At which pressure does the lattice parameter c of MgZnSn2O6 (R3) reach 13.923 Å, within 0.020 Å? We answer this with PBEsol calculations in Quantum ESPRESSO. The search is limited to 0, 2, 4, 6 and 8 GPa. Runs at other settings are not possible.

A first calculation at 0 GPa returns 14.093 Å.

The value so far is too high. Since pressure usually shortens the lattice parameters, the next setting is 4 GPa. It gives 13.925 Å.

This is within the tolerance, so the search ends.